# On the shear strain between [1-100] and [11-20] required for a prescribed mean nearest-neighbour distance of BN (P6_3/mmc)

For BN (P6_3/mmc), the shear strain between [1-100] and [11-20] is sought at which the mean nearest-neighbour distance comes to 1.443 Å, with a tolerance of 0.001 Å. The runs are GFN1-xTB calculations performed in tblite. Only the settings 0, +1.12, +2.25 and +3.38 % are accessible to the calculations.

The search begins at 0 %, where the value is 1.446 Å. The search began at an extreme of the available settings. The value obtained there was too high, which leaves only settings on one side. Of these, +1.12 % is taken next and gives 1.443 Å. With this result inside the tolerance, the search ends.